Suppose we need the transverse strain of PtIrWMo (Pmm2) to be −0.451 %, to within 0.050 %. At which strain along [001] under uniaxial stress does that happen? Calculations with SCAN in VASP can tell us. Before you choose, check which settings are available. The calculations exist only for -2, -1, +1 and +2 %.

At +1 %, the first run comes out at −0.222 %. So far the value is too high. Since a crystal that is stretched in one direction usually shrinks across it, the next setting should lie on the side this points to, so we try +2 %. It gives −0.439 %. This result is close enough to the target of −0.451 %, and the search stops here after two runs.